This problem asks for the pressure that brings the mean nearest-neighbour distance of NbMoN2 (P-3m1) to 2.150 Å, within 0.001 Å. Each run is a PBEsol calculation in VASP 6.6.1. A run may be performed at each of the settings 0, 5, 10 and 15 GPa, but at no other setting.

The search begins at 0 GPa, where the result is 2.178 Å. With the value too high, the choice of the next setting follows from physics: pressure usually brings the atoms closer together. The run at 5 GPa gives 2.169 Å. Taking the last two runs and assuming a straight line, the target is expected near 15.6 GPa. The nearest possible setting is 15 GPa, and it gives 2.151 Å. The target is thus met within the tolerance, and the search concludes after three runs.